# Share of Nb replaced by Ta required for a target density of states near the Fermi level in NbVN2 (P3m1)

This entry documents a search for the share of Nb replaced by Ta at which NbVN2 (P3m1) attains a density of states near the Fermi level of 0.522 states/eV per atom (tolerance 0.004 states/eV per atom), using LDA in SIESTA. Calculations are available only at the following settings: 0, 33.3, 66.7 and 100 %.

The search begins at 33.3 %, where the result is 0.548 states/eV per atom. The result lies above the target. To establish the direction, a second calculation is performed at 0 %, which yields 0.569 states/eV per atom. On a straight line through the last two results, the target lies at approximately 75 %. At 66.7 %, the closest available setting, the value is 0.520 states/eV per atom. As the result falls within the tolerance, the search is complete.